This search looks among 12 crystals of space group R3m for one with a minimum optical phonon frequency of 22.53 cm⁻¹, within 1.00 cm⁻¹. Candidates are calculated one by one with GFN1-xTB in tblite.

Earlier calculations report the bulk modulus for all candidates. The values are collected in the following table.

```
candidate    bulk modulus (GPa)
GeSn9                      59.1
Al3In2AsP4                 66.8
Al5AsP4                    69.1
AlGa4As4P                  59.1
GaInP2                     70.7
Ga4BAs5                    67.9
Al4InP5                    69.2
Al4AsP3                    69.0
BN                        125.7
Si4Ge2SnC3                112.9
Al2In5As3P4                61.0
Si2Ge2Sn                   68.1
```

We choose candidates using a trend in earlier results for crystals of space group R3m. In these, the minimum optical phonon frequency is mostly higher when the bulk modulus is higher. BN is the first candidate. It gives 635.29 cm⁻¹. Too high. A crystal with a lower bulk modulus is next. GeSn9 has 59.1 GPa and gives 22.91 cm⁻¹. The result is close enough to the target of 22.53 cm⁻¹. This crystal is the answer, found after two runs.